Among 10 crystals that contain niobium, we looked for an effective hole mass of 0.82 mₑ, within 0.06 mₑ. The effective hole mass was computed with PBE+D3(BJ) in the unnamed plane-wave code for one candidate at a time. We list below the minimum direct gap of each candidate. The values come from earlier calculations.

| candidate | structure | minimum direct gap (eV) |
|---|---|---|
| NbReMoS6 | Cm | 1.0 |
| NbReSe2S2 | Cm | 1.3 |
| Nb2SeS3Br4 | Cm | 1.1 |
| NbSe2Br2 | C2/m | 0.7 |
| NbAsS4 | I-4 | 0.5 |
| ScNbS4 | I-4 | 2.0 |
| NbInS4 | I-4 | 1.2 |
| NbSbC2 | R3m | 1.2 |
| NaLiNb2Br12 | Pc | 1.5 |
| NbSbS4 | I-4 | 0.6 |

We guided the choice by a trend seen in earlier results for crystals that contain niobium. Those with a larger minimum direct gap mostly show a larger effective hole mass.

NbSbC2 was calculated first. It gives 0.47 mₑ. The result falls short of the target. NaLiNb2Br12, with its larger minimum direct gap of 1.5 eV, gives 1.91 mₑ. The linear estimate for the minimum direct gap is 1.3 eV. Among those left, NbReSe2S2 is closest, at 1.3 eV. Its value is 0.78 mₑ. The result lies within the tolerance. This crystal is the one sought for a target of 0.82 mₑ, found after three runs.